The aim is to find the strain along [0001] under uniaxial stress at which the band gap of AlGaSbAs (R3m) reaches 0.391 eV, within 0.004 eV. Calculations with PBEsol in GPAW 26.7.0 are used to answer this. Runs can be performed at 0, +0.5, +1 and +1.5 %, and at no settings in between.

The first run, at 0 %, gives 0.414 eV. The opening run sat at one end of the available settings, and the value it produced was too high. The remaining candidates all lie on one side, so +1 % comes next. Its result is 0.363 eV.

A linear estimate from the last two results places the target near +0.45 %, so the next run is at +0.5 %, the closest available setting. It yields 0.391 eV. The result lies within the tolerance, and the search is complete after three runs.